**Finding the pressure that gives KYSn2O6 (Amm2) the lattice parameter a we want**

At what pressure does the lattice parameter a of KYSn2O6 (Amm2) reach 8.16 Å, to within 0.01 Å? In this example we answer that question with MACE-MPA-0 calculations in MACE. Runs are possible at 0, 2.5, 5 and 7.5 GPa, and at no other settings in between or beyond these.

At 0 GPa, the first run comes out at 8.19 Å. With the value currently too high, we can use the fact that pressure usually shortens the lattice parameters. This points us to 5 GPa, which gives 8.12 Å. If we draw a straight line through the last two results, it meets the target at roughly 2.1 GPa. We therefore run at 2.5 GPa, the closest available setting, and get 8.15 Å. That falls within the tolerance, and the search is complete.